## Which of the crystals of 5 elements has the minimum direct gap we are after?

Which of 16 crystals of 5 elements has a minimum direct gap of 8.1 eV, within 0.2 eV? We calculate the minimum direct gap with PBE0@PBE in GPAW, one candidate at a time. The atomic positions and cell shapes were relaxed with PBEsol first.

For every candidate, the mean atomic mass is known in advance. Here are the values:

| candidate | mean atomic mass (u) |
|---|---|
| Ta2BiPSe4O4 (Cm) | 81.8 |
| BaAlGaBr2O3 (P-62c) | 55.2 |
| NaAlH2CO5 (Imma) | 14.4 |
| KCaNbPbO6 (F-43m) | 47.5 |
| RbPTeH2O3 (Cm) | 36.8 |
| HfW2SnN4O4 (Cm) | 65.4 |
| KCaNbSnO6 (F-43m) | 38.7 |
| BaNaHfBiO6 (F-43m) | 64.4 |
| CaLiSiHO4 (P2_1) | 17.5 |
| BaNaZrBiO6 (F-43m) | 55.7 |
| MgGa3InCdO8 (R3m) | 42.0 |
| BaSrZrHfO6 (P4/nmm) | 59.1 |
| BaAlGaCl2O3 (P-62c) | 44.1 |
| Na2H6SeSO10 (P1) | 16.2 |
| ZrHfW2N4O4 (Cm) | 63.1 |
| SrCaGa2H2F8 (I4/mmm) | 30.1 |

For crystals of 5 elements, a higher mean atomic mass mostly goes with a smaller minimum direct gap, according to earlier results. This helps us decide which candidate to try. Our first run is for Na2H6SeSO10, which gives 6.9 eV. We need a higher result, which points to a lower mean atomic mass. NaAlH2CO5, with 14.4 u, gives 8.1 eV. We are within the tolerance now, so the search stops here with this crystal after two runs.